# Finding the strain along [100] under uniaxial stress at which AlCuTe2 (I-42d) reaches a target transverse strain

For AlCuTe2 (I-42d), the aim is to find the strain along [100] under uniaxial stress at which the transverse strain comes to -0.64 %, within 0.06 %, using PET-OMat-S calculations in UPET 0.3.1. Only the settings -1.6, -0.8, +0.8 and +1.6 % were available for the runs.

A first run is made at -1.6 % and gives 0.61 %. It is known that a crystal that is stretched in one direction usually shrinks across it. With the present value too high, the next run therefore uses +0.8 %, which yields -0.32 %. Linear estimation from the last two runs gives about +1.63 %. Of the available settings, +1.6 % lies nearest, and it yields -0.61 %. With this value inside the tolerance, the search is complete after three runs.